Looking among crystals of space group Pmma for a given maximum atomic spin moment

Among 10 crystals of space group Pmma, I want the one whose maximum atomic spin moment comes to 6.74 μB within 0.20 μB. The maximum atomic spin moment is calculated with PBE+U in VASP, candidate by candidate.

The volume per atom of every candidate is known from earlier calculations. I list them here.

```
candidate,volume per atom (Å³)
CsSc2CrF10,15.0
CsScMn2F10,14.5
SrLuNi2O5,12.1
KV2InF10,13.9
V2AgO4,14.4
RbMn3F10,14.1
BaVF5,16.0
Eu2Ni3Ge2,19.4
RbCrIn2F10,15.0
EuAl3GaRh,19.2
```

Earlier results for crystals of space group Pmma show that those with a larger volume per atom mostly have a larger maximum atomic spin moment. I use this to choose the next candidate. I start with KV2InF10: 1.90 μB. That is below the target. I move to a larger volume per atom and take Eu2Ni3Ge2 (19.4 Å³), which gives 6.75 μB. This is the crystal sought. Search finished after two runs.